The effective hole mass of crystals that contain gallium: a targeted search

Among 9 crystals that contain gallium, a crystal is sought whose effective hole mass equals 1.195 mₑ to within 0.040 mₑ. Candidates are calculated one after the other with PBE in CP2K 2026.2. Prior to these calculations, all structures were relaxed with PBEsol. The band gap of each candidate is known from earlier calculations and is listed below.

| candidate | structure | band gap (eV) |
|---|---|---|
| Ga3AlAs4 | Pm | 0.72 |
| Mg3ScGaO6 | R3m | 2.68 |
| LuGaO3 | C2/m | 2.88 |
| Ga3InN4 | Amm2 | 0.83 |
| Y3Ga3In2N8 | Cm | 1.15 |
| Y2ScAlGaN5 | Cm | 0.92 |
| AlGaSbP | Pm | 0.38 |
| Y2Sc2GaN5 | R3m | 0.38 |
| Y3AlGa2In2N8 | Cm | 1.34 |

Earlier results for crystals that contain gallium show that those with a larger band gap mostly have a larger effective hole mass. This guides the choice of candidates.

For Y2Sc2GaN5, the first candidate, the calculated effective hole mass is 0.602 mₑ. As the value falls short of the target, the next candidate is chosen with a larger band gap. This is Y3AlGa2In2N8 (1.34 eV), which yields 1.190 mₑ. The result matches the target of 1.195 mₑ, so this is the crystal that was looked for.